This section searches 11 films with (010) faces for one with a band gap of 0.7 eV to within 0.1 eV, calculating the band gap of each candidate in turn with r2SCAN+D3(BJ)-ATM in the unnamed code. The mean nearest-neighbour distance of each candidate, known from earlier calculations, is listed below.

```
candidate        crystal structure                     film  mean nearest-neighbour distance (Å)
Al2SiGeO7(010)                  Cm                    7.8 Å                               1.7122
SrCaZn4P4(010)                C2/m                    8.0 Å                               2.4796
Cu2GeS3(010)                    Cc                   11.3 Å                               2.2249
RuPSe(010)                  P2_1/c                    5.9 Å                               2.3064
Ga2O3(010)                    Pbcn                    7.5 Å                               1.8951
Ta2O5(010)                    Cmmm                    6.5 Å                               1.9219
AlGa3As2P2(010)                 Cm                    5.9 Å                               2.3623
Ba6NO3F2(010)                 C2/m                    5.9 Å                               2.5832
SiGeO4(010)                 P2_1/c                   10.9 Å                               1.7610
Y2ScInN4(010)                 C2/m                    6.7 Å                               2.1417
ZnHg2Te3(010)                    –  13 Å, Te at the surface                               2.6793
```

For films with (010) faces, earlier results indicate that the band gap is mostly smaller when the mean nearest-neighbour distance is larger. This is used to select candidates. Run 1: Ta2O5(010), band gap 2.4 eV. Too high. Moving to a larger mean nearest-neighbour distance, AlGa3As2P2(010) (2.3623 Å) is calculated next and gives 0.6 eV. With a deviation from 0.7 eV inside the tolerance, this crystal is the one sought.